## Biaxial strain in the (001) plane as a control on the density of GaAlN2 (P-4m2)

At which biaxial strain in the (001) plane would the density of GaAlN2 (P-4m2) come to 4.625 g/cm³, within 0.005 g/cm³? We answered this with PET-OMat-S runs in UPET. Runs were possible only at 0, +0.8, +1.6 and +2.4 %.

A first run at +0.8 % gave 4.590 g/cm³. 0 % came next and gave 4.627 g/cm³. It was chosen because the value had been too low and stretching a crystal usually lowers its density.

That result lay close enough to the target of 4.625 g/cm³, so no further runs were made. By interpolation, the setting for exactly 4.625 g/cm³ was about +0.043 %.